Among 9 crystals of space group Cmc2_1, we look for one with a formation energy of -0.317 eV/atom within 0.050 eV/atom, calculating candidates one at a time with AM05 in SIESTA 5.4.2. The table lists the mean nearest-neighbour distance of each candidate from previous calculations.

\begin{tabular}{lr}
\hline
candidate & mean nearest-neighbour distance (Å) \\
\hline
Ti2SN2 & 1.973 \\
ZnCd2Te3 & 2.714 \\
MgZn2O3 & 1.974 \\
Ti2N2O & 1.845 \\
MgHg2O3 & 2.054 \\
MgTi2O5 & 1.918 \\
Na2GeO3 & 1.952 \\
Na2SiO3 & 1.860 \\
Na2NiO2 & 2.058 \\
\hline
\end{tabular}

Since earlier results for crystals of space group Cmc2_1 show that a larger mean nearest-neighbour distance mostly goes with a higher formation energy, the choice follows this trend.

The search begins with MgZn2O3, with a formation energy of -1.938 eV/atom. Since the result is too low, we turn to a larger mean nearest-neighbour distance and take ZnCd2Te3 (2.714 Å). It gives -0.321 eV/atom. ZnCd2Te3 gives -0.321 eV/atom, which meets the target of -0.317 eV/atom after two runs.